Selection of point defects in crystals that contain palladium by substitution energy

The search seeks, among 9 point defects in crystals that contain palladium, one with a substitution energy of 0.23 eV to within 0.04 eV, calculating each candidate in turn with PBEsol in the unnamed code. From earlier calculations, the candidates have the following changes in volume per atom.

| candidate | crystal structure | defect | change in volume (%) |
|---|---|---|---|
| NiCuPd4Sn2 | Pmmm | Ag-doped, cell of 32 atoms | 1.6 |
| CeMgPd | P-62m | In-doped, cell of 27 atoms | 2.3 |
| Pd | fcc | Re-doped, cell of 27 atoms | -0.2 |
| Ni5Pd | C2/m | Ag-doped, cell of 36 atoms | 1.5 |
| MgPd2Pt5 | I4/mmm | Ag-doped, cell of 32 atoms | 0.4 |
| MnPd | CsCl type | Li-doped, cell of 32 atoms | -0.1 |
| NbCuPd6 | P4/mmm | Fe-doped, cell of 32 atoms | 0.2 |
| LaYZn5Pd5 | P3m1 | In-doped, cell of 36 atoms | 1.3 |
| BaLa2PdO5 | P4/mbm | Fe-doped, cell of 36 atoms | -0.1 |

Earlier results for point defects in crystals that contain palladium show that those with a larger change in volume per atom mostly have a higher substitution energy, which guides the choice of candidates.

The first calculation, of Re-doped Pd, yields -0.22 eV.

Too low, so the search turns to a larger change in volume per atom, choosing Ag-doped MgPd2Pt5 (0.4 %), which gives 0.24 eV.

This crystal meets the criterion, and the search concludes after two runs.